The question was which of 12 crystals of three elements had an effective electron mass of 1.519 mₑ, within 0.050 mₑ. The effective electron mass was calculated for one candidate at a time with r2SCAN in VASP. Before these calculations, all structures had been relaxed with PBEsol. Earlier calculations had given the band gap for each candidate, listed in the table below.

```
candidate,structure,band gap (eV)
In3AsP2,Imm2,0.75
Li2PdH4,I4/mmm,1.53
Na2PtH4,I4/mmm,2.52
Zr2HfO6,C2,5.06
AlB4N5,R3m,3.25
Li8HfO6,R-3,6.11
GaAgO2,P6_3/mmc,1.13
LaScSe3,P3m1,1.69
AlIn4Sb5,R3m,0.41
Ag6TeO6,R-3,0.38
CaInAs,P3m1,0.37
Li3PO4,I4/mmm,3.20
```

For crystals of three elements, earlier results indicated that the effective electron mass was mostly larger where the band gap was larger. This rule guided the search.

For the first candidate, Ag6TeO6, the result was 0.561 mₑ. A candidate with a larger band gap was needed because the result was too low. AlB4N5, with 3.25 eV, gave 0.502 mₑ. The result for AlB4N5 moved away from the target, against the rule of thumb, so the band gap was not all that counted. Since the value fell short of the target, the next candidate was Li8HfO6, with a larger band gap of 6.11 eV. Its result was 1.541 mₑ. This crystal matched the target of 1.519 mₑ, and the search was ended after three runs.